**Density among crystals that contain tin**

The question was which of 14 crystals that contain tin had a density of 6.338 g/cm³, within 0.300 g/cm³. The density was calculated for one candidate at a time with PBEsol in VASP 6.6.1.

The following table gives the known mean atomic mass of each candidate.

| candidate | structure | mean atomic mass (u) |
|---|---|---|
| AuSn | R-3m | 158 |
| Ni2SnBi | P-6m2 | 111 |
| MgIn2SnN4 | Pm | 54 |
| CoCu2Pd3Sn6 | P-3m1 | 101 |
| CdSnAsN | R3m | 80 |
| Si3SnSe4S4 | P1 | 54 |
| AlCu6Sn | Pmm2 | 66 |
| ZnSnPbCl6 | P312 | 67 |
| Si12GeSnC10 | Amm2 | 27 |
| Ge3Sn2Te5 | C2/m | 109 |
| LaPdSn | P-62m | 121 |
| MnSnBiN | P3m1 | 99 |
| SrTiSi2Sn2 | Amm2 | 72 |
| ZnSnSb2 | I-42d | 107 |

For crystals that contain tin, earlier results indicated that the density was mostly higher where the mean atomic mass was higher. This rule guided the search. The search began with LaPdSn, which gave 8.694 g/cm³. Too high. The search moved to a lower mean atomic mass and chose CdSnAsN, at 80 u, which gave 6.337 g/cm³. As this crystal met the target of 6.338 g/cm³, it was taken as the result of the search.